Using r2SCAN in the unnamed plane-wave code, we calculate the transverse strain of SnSe (rock salt) at several values of the strain along [001] under uniaxial stress until it reaches −0.057 %, within 0.010 %. Calculations are available only at -1.5, -0.75, +0.75 and +1.5 %, so the answer has to be chosen from among these settings.

The search opens with a run at −0.75 %, which gives 0.063 %. We know that a crystal that is stretched in one direction usually shrinks across it. With the value so far too high, this tells us to continue with +1.5 %, and that run yields −0.126 %.

On a straight line through the last two points, the target lies at about +0.68 %. The closest setting we can use is +0.75 %, and there the result is −0.063 %. Since this lies within the tolerance of the target value, we stop here, having made three runs in total.